At which pressure does the density of YNiSb (half-Heusler) attain 7.255 g/cm³, within a tolerance of 0.010 g/cm³? This question is addressed by PBEsol calculations in CP2K 2026.2. The set of settings at which runs were possible comprises 0, 1, 2 and 3 GPa and no others.

A first calculation is made at 0 GPa, giving 7.122 g/cm³. The current value is too low. As pressure raises the density, the appropriate next setting is 1 GPa, for which the calculation returned 7.191 g/cm³. The straight line through the preceding two runs meets the target at roughly 1.9 GPa. At the nearest available setting, 2 GPa, the result is 7.259 g/cm³. This value lies within the tolerance, and the search therefore ends after three runs.